# Selecting from crystals that contain indium by band gap

Target: a band gap of 1.159 eV, tolerance 0.100 eV, among 11 crystals that contain indium. The calculations use TASK in GPAW and treat one candidate at a time. These calculations use structures relaxed earlier with PBEsol. The mean atomic mass of every candidate is already known:

| candidate | mean atomic mass (u) |
|---|---|
| InSb (zinc blende) | 118.29 |
| AlGa2InP4 (I-42m) | 50.64 |
| InP (zinc blende) | 72.90 |
| In2AsP (P-4m2) | 83.88 |
| AlInP2 (P3m1) | 50.94 |
| GaInSb2 (P-4m2) | 107.02 |
| In3CuP2Te2 (P-4m2) | 90.64 |
| GaInO3 (R-3) | 46.51 |
| AlGaInP3 (P3m1) | 50.74 |
| GaInAsP (Pmm2) | 72.61 |
| NaInS2 (R-3m) | 50.48 |

Among crystals that contain indium, earlier results show that a higher mean atomic mass mostly goes with a smaller band gap. This guides the choice.

1. The first candidate is GaInAsP, with a band gap of 1.423 eV.
2. That is too high, so the next candidate has a higher mean atomic mass: In2AsP, at 83.88 u. It gives 1.217 eV.

The value falls within the tolerance, which makes this the crystal the search looks for.